Goal: among 13 crystals that contain zinc, a crystal with a transverse speed of sound of 2.79 km/s (within 0.09 km/s). Each candidate was run singly with PET-OMAD-S in UPET.

Before the runs, the mean atomic mass of all candidates was available, as follows.

| candidate | mean atomic mass (u) |
|---|---|
| ZnCd2HgSe2S2 (P3m1) | 89 |
| MgZnO2 (P4/mmm) | 30 |
| ZnCdTeSe (Pmm2) | 96 |
| ZnS (zinc blende) | 49 |
| Li4Zn4AsP3 (P-43m) | 38 |
| MgZnO2 (R-3m) | 30 |
| MgZn2Te3 (I-4m2) | 90 |
| Y3Zn2Tl (P-3m1) | 100 |
| Mg2ZnGe3S6 (P2/m) | 44 |
| ZnS (rock salt) | 49 |
| Zn2CdSe2S (Cm) | 72 |
| MgZnTe2 (R3m) | 86 |
| Mg3ZnTeSe3 (Imma) | 63 |

Earlier results for crystals that contain zinc showed that those with a higher mean atomic mass mostly had a lower transverse speed of sound. This guided the choice of candidates.

Started with Li4Zn4AsP3, which gave 3.51 km/s. Since the value was too high, the next candidate needed a higher mean atomic mass. Mg3ZnTeSe3, at 63 u, was run and gave 2.64 km/s. Result too low. Moved to a lower mean atomic mass with ZnS (zinc blende) (49 u): 2.81 km/s. The value fell within the tolerance, so the search ended with this crystal.